Target: a formation energy of −1.71 eV/atom, within 0.06 eV/atom, among 10 crystals that contain ruthenium. Candidates are computed one by one using SevenNet-0 in SevenNet. Below are the mean nearest-neighbour distances of the candidates, as found in earlier calculations.

```
candidate	mean nearest-neighbour distance (Å)
SrHfRu2O6 (Fm-3m)	2.1266
SrNbRu2O6 (Fm-3m)	2.1112
NiRuSiGe (P4mm)	2.5053
MnAl2Ru (P4/mmm)	2.5863
Sr2RuPbO6 (P4/mmm)	2.1992
Ba3RuSn2O9 (P-3m1)	2.2353
Hf3Co2RuB3 (Amm2)	2.3434
NaLaRu2O6 (I-42m)	2.0895
Co3Ni3Ru2 (P4mm)	2.5149
Al4AgRhRu2 (R-3m)	2.5599
```

For crystals that contain ruthenium, earlier results mostly pair a larger mean nearest-neighbour distance with a higher formation energy, and this guides the search. The first candidate is SrHfRu2O6, with a formation energy of −1.39 eV/atom. Since the value is too high, we pick NaLaRu2O6 with its smaller mean nearest-neighbour distance (2.0895 Å) and obtain −1.71 eV/atom. The target, −1.71 eV/atom, is met within tolerance, so the search ends with this crystal after two runs.